Finding a crystal with a chosen band gap among crystals that contain tin

This section records a search among 9 crystals that contain tin for one with a band gap of 2.35 eV, with a tolerance of 0.20 eV. Candidates are calculated one after another with HSE06 using VASP. Each structure had first been relaxed with PBE. For every candidate, the mean atomic mass is known in advance:

| candidate | structure | mean atomic mass (u) |
|---|---|---|
| SnO2 | P4_2/mnm | 50 |
| Ca2TiSnO6 | Amm2 | 34 |
| ZnSnN2 | P3m1 | 53 |
| La2SnPbO6 | R-3 | 70 |
| CaSc2SnO6 | R-3 | 34 |
| GeSn | wurtzite | 96 |
| Lu3ScAu4Sn4 | P-43m | 153 |
| SnO2 | Pa-3 | 50 |
| HfSnC2 | P-4m2 | 80 |

The choice is guided by earlier results for crystals that contain tin: within that group, those with a higher mean atomic mass mostly show a smaller band gap.

The first calculation, for Lu3ScAu4Sn4, yields 0.18 eV.

Too low, so the search moves to a lower mean atomic mass. GeSn, at 96 u, yields 0.00 eV.

The value for GeSn departs from the target, contrary to expectation from its mean atomic mass. Other factors play a part, and the search proceeds. Since the result falls short of the target, SnO2 (P4_2/mnm) is chosen next for its lower mean atomic mass of 50 u. Its value is 2.27 eV.

This is the crystal sought, as its value is close enough to 2.35 eV.